Finding the right share of Zn replaced by Cd for the maximum zone-centre vibration frequency of Zn5Te2Se2S (Cm)

In this part we want to find the share of Zn replaced by Cd at which the maximum zone-centre vibration frequency of Zn5Te2Se2S (Cm) reaches 247 cm⁻¹, within 2 cm⁻¹. To answer this we ran calculations with PET-OMat-S in UPET. The calculations could be done at 0, 20, 60, 80 and 100 % only.

At 20 %, the result is 274 cm⁻¹. Since this is too high and we do not yet know which way the value changes, we also ran 60 %, which gives 268 cm⁻¹. The last step went the right way but not far enough, so we went on to 100 %. It gives 246 cm⁻¹. That lies within the tolerance of the target, so no more runs are needed.